Our question is at what strain along [0001] under uniaxial stress the uniaxial stress of LuSc2AlO6 (P-6m2) reaches 3.10 GPa, allowing a tolerance of 0.60 GPa. To answer it, we run calculations with PBEsol in VASP. Only -3, -1.5, +1.5 and +3 % are available as settings for the runs, and any answer must be chosen from among them.

We begin with a first run at -1.5 %, which gives -3.04 GPa.

Since the result so far is too low and since more stretching needs more tensile stress, the sensible next step is +1.5 %. Running it gives 3.01 GPa. The result lies within the tolerance, which means the search is finished. Reaching 3.10 GPa took two runs.